### A chosen density for TiSi2 (Fddd), reached by varying the pressure

The aim is to find the pressure at which TiSi2 (Fddd) has a density of 4.236 g/cm³, to within 0.009 g/cm³. The runs use MACE-MPA-0 in MACE. The available settings are 0, 2, 4 and 6 GPa, and no others.

At 0 GPa, the result is 4.114 g/cm³. The value so far is too low. Since pressure raises the density, the next setting to try is 4 GPa. It gives 4.235 g/cm³. That is within the tolerance, so the search stops here.